Find the share of Al replaced by In that brings the Debye temperature of ScAl3 (Cu3Au type) to 259.3 K within 10.0 K. Calculations use PET-OMAD-S in UPET 0.3.1. Calculations can only be run at the following settings: 0, 33.3, 66.7, 83.3 and 100 %.

A first calculation at 100 % yields 225.9 K. Since the first run was already at an end of the range and came out too low, all remaining settings lie on one side. 83.3 % is next and gives 253.9 K. The result agrees with the target of 259.3 K within the tolerance, so no further runs are needed.